Setting the strain along [100] under uniaxial stress to obtain a given Fermi velocity for Sc2ZnPb (P4/mmm)

We ask at which strain along [100] under uniaxial stress the Fermi velocity of Sc2ZnPb (P4/mmm) reaches 3.146 ×10⁵ m/s within 0.002 ×10⁵ m/s, and answer this with PBEsol calculations in VASP. We compute this quantity only at 0, +1.5, +3 and +4.5 %.

Starting at 0 %, we obtain a value of 3.152 ×10⁵ m/s. Because the first run sits at an extreme setting and its value exceeds the target, every remaining candidate lies on one side. The next run uses +3 % and yields 3.048 ×10⁵ m/s.

We place the next run at +1.5 %, between 0 % and +3 %, whose results bracket the target, and obtain 3.141 ×10⁵ m/s. The results for 0 % and +1.5 % enclose the target of 3.146 ×10⁵ m/s, but the available settings do not allow a closer approach. The nearest result comes from +1.5 % and equals 3.141 ×10⁵ m/s. Linear interpolation gives an estimate of about +0.8 % for the target.